## Locating the pressure at which PtIrRuMo3 (Amm2) reaches a target mean nearest-neighbour distance

At which pressure does the mean nearest-neighbour distance of PtIrRuMo3 (Amm2) reach 2.7104 Å, within 0.0020 Å? This is answered with PBEsol calculations in VASP. Runs are available only at 0, 4, 8, 12 and 16 GPa.

At 16 GPa the result is 2.6733 Å. The value is too low. Since pressure usually brings the atoms closer together, the next setting is 8 GPa, which gives 2.6917 Å. The last two runs, joined by a straight line, put the target near -0.1 GPa. The run at 0 GPa, the closest setting available, gives 2.7115 Å. The result lies within tolerance. Total: three runs.